# Crystals of space group P3m1: selection of a crystal with a given elastic constant C11

Among 14 crystals of space group P3m1, a crystal with an elastic constant C11 of 374 GPa ± 10 GPa is sought. Candidates are calculated one after another using MACE at the MACE-MPA-0 level. Earlier calculations provide the volume per atom for every candidate, as shown below.

| candidate | volume per atom (Å³) |
|---|---|
| Fe2CoNi | 11.62 |
| In4Co3Au | 18.46 |
| ZrHf2VN4 | 11.11 |
| AlB2AsP2 | 15.15 |
| HfTa3P2C2 | 13.82 |
| Co8RhRu | 11.73 |
| Pt3Ir5Si4 | 15.00 |
| ZrHfWN3 | 11.48 |
| MgZn2GeO4 | 13.43 |
| Cr2AlWN4 | 8.90 |
| Co3Cu2Pd | 12.18 |
| Nb4MoCN4 | 10.89 |
| AlGa2BAs2N2 | 14.90 |
| AlIn2Sb2P | 30.44 |

In earlier results for crystals of space group P3m1, the volume per atom and the elastic constant C11 mostly move in opposite directions: a larger volume per atom goes with a lower elastic constant C11. This trend is used in selecting the next candidate.

1. A first calculation for HfTa3P2C2 gave an elastic constant C11 of 351 GPa.
2. As the last result is too low, MgZn2GeO4, with a smaller volume per atom (13.43 Å³), was calculated next and gave 139 GPa.
3. Contrary to expectation, MgZn2GeO4 gave a result further from the target, so the volume per atom cannot serve as the sole guide. Further candidates are considered. To bring the value up, the next pick had a smaller volume per atom. It was Nb4MoCN4, whose volume per atom was 10.89 Å³, and the result was 566 GPa.
4. Joining the last two results by a straight line, the target corresponds to a volume per atom of approximately 12.03 Å³. The calculation for Co3Cu2Pd, the nearest remaining candidate at 12.18 Å³, gave 294 GPa.
5. Being below the target, the result points to a smaller volume per atom. For ZrHfWN3 (volume per atom 11.48 Å³), the calculation gave 411 GPa.
6. Since the value was above the target, Co8RhRu was tried next, with a larger volume per atom of 11.73 Å³. The result was 367 GPa.

This is within the tolerance of the target, so this crystal is the one sought, and the search was ended after six runs.